This entry determines, by LDA calculations in SIESTA 5.4.2, the pressure at which CoW5 (Cmmm) attains a maximum atomic spin moment of 0.974 μB within 0.004 μB. The structures used here had been relaxed beforehand with PBEsol, not with the method of the calculations themselves. Only the settings 0, 2.5, 5 and 7.5 GPa are open to calculation.

I start at 0 GPa and obtain 1.032 μB. The first run used a setting at one end of the available range, and its result was too high. Only the settings on one side of it are left, so I run 5 GPa next. It gives 0.972 μB. This meets the target of 0.974 μB within the tolerance, so no further run is needed. By interpolating between the runs I estimate that exactly 0.974 μB is reached at about 4.83 GPa.